## Which biaxial strain in the (0001) plane brings the volume per atom of Al3In3PN5 (P3m1) to a set value

Using r2SCAN in VASP 6.6.1, we calculate the volume per atom of Al3In3PN5 (P3m1) at several values of the biaxial strain in the (0001) plane until it reaches 14.572 Å³, within 0.020 Å³. Here the available settings are -0.75, 0, +0.75 and +1.5 %, and results exist for no others.

The search opens with a run at 0 %, which gives 14.425 Å³. We know that stretching a crystal usually gives it more volume. With the value so far too low, this tells us to continue with +1.5 %, and that run yields 14.719 Å³. A linear estimate based on the last two runs gives about +0.75 %. The nearest possible setting, +0.75 %, yields 14.575 Å³. That is close enough to the target, and the search is complete after three runs.